Among 13 crystals that contain sodium, a crystal with an electronic permittivity of 3.738, within 0.100, was sought. Candidates were calculated one after another with PBEsol in the unnamed code. The band gap of each candidate was already known from earlier calculations and is listed below.

```json
[
  {"candidate": "Na2LiTaSe3S", "structure": "Cm", "band gap (eV)": 2.707},
  {"candidate": "NaCdAgSiS4", "structure": "I-4", "band gap (eV)": 1.442},
  {"candidate": "Na2LiSc3N3Cl3", "structure": "Cm", "band gap (eV)": 3.425},
  {"candidate": "CsNa3S2", "structure": "C2/m", "band gap (eV)": 1.948},
  {"candidate": "NaMgF3", "structure": "cubic perovskite", "band gap (eV)": 5.993},
  {"candidate": "NaLi2F3", "structure": "Immm", "band gap (eV)": 7.470},
  {"candidate": "Na3NbO8", "structure": "I-42m", "band gap (eV)": 2.753},
  {"candidate": "Na3LiH8N4", "structure": "C2", "band gap (eV)": 2.041},
  {"candidate": "Na3ClF2", "structure": "C2/m", "band gap (eV)": 4.866},
  {"candidate": "Na3VO4", "structure": "I-42m", "band gap (eV)": 3.911},
  {"candidate": "Na2H6SeSO10", "structure": "P1", "band gap (eV)": 4.037},
  {"candidate": "NaBr", "structure": "rock salt", "band gap (eV)": 4.067},
  {"candidate": "NaLi3PbO4", "structure": "P-1", "band gap (eV)": 1.495}
]
```

Earlier results for crystals that contain sodium showed that those with a larger band gap mostly had a lower electronic permittivity, and this guided the choice of candidates.

1. First, Na2H6SeSO10 was calculated, with a result of 2.334.
2. To bring the value up, the search moved to a smaller band gap: CsNa3S2, with 1.948 eV, gave 3.701.

This crystal met the target within the tolerance, which concluded the search after two runs.